Target uniaxial stress of Hg2TeSe (R3m): search over strain along [0001] under uniaxial stress

Calculations with PBE in GPAW 26.7.0 were used to determine the strain along [0001] under uniaxial stress at which the uniaxial stress of Hg2TeSe (R3m) reaches −0.95 GPa, within 0.10 GPa. No settings other than -2, -1, +1 and +2 % were considered in the calculations.

First, a run at +2 % is performed, giving 1.01 GPa. The next run used +1 %, which gave 0.51 GPa. This setting was chosen on the side indicated by physics, since more stretching needs more tensile stress and the preceding value was too high. The last two runs, joined by a straight line, place the target at about −1.9 %. At −2 %, the nearest setting available, −1.01 GPa is obtained. The target −0.95 GPa is thereby reached within the tolerance, and no further runs were made.

A complete record of the runs, arranged in the order in which they were made, is given in the table below.

| strain (%) | uniaxial stress (GPa) |
|---|---|
| 2 | 1.01 |
| 1 | 0.51 |
| −2 | −1.01 |